## Finding the pressure that gives Ge (diamond) a target volume per atom

At which pressure does the volume per atom of Ge (diamond) reach 21.668 Å³, within 0.060 Å³? Calculations with PBEsol in VASP answer this. Calculations are available only at the following settings: 0, 1, 2 and 4 GPa.

Starting at 0 GPa, the run gives 22.818 Å³. So far the result is too high. It is known that pressure lowers the volume per atom. The search therefore continues with 2 GPa and obtains 22.183 Å³. A straight line through the last two runs reaches the target at about 3.6 GPa. The nearest available setting is 4 GPa, which gives 21.647 Å³. That falls within the tolerance, which ends the search. It took three runs in total.

The following table summarises each of these runs in the order in which they were made.

```json
[
  {"pressure (GPa)": 0, "volume per atom (Å³)": 22.818},
  {"pressure (GPa)": 2, "volume per atom (Å³)": 22.183},
  {"pressure (GPa)": 4, "volume per atom (Å³)": 21.647}
]
```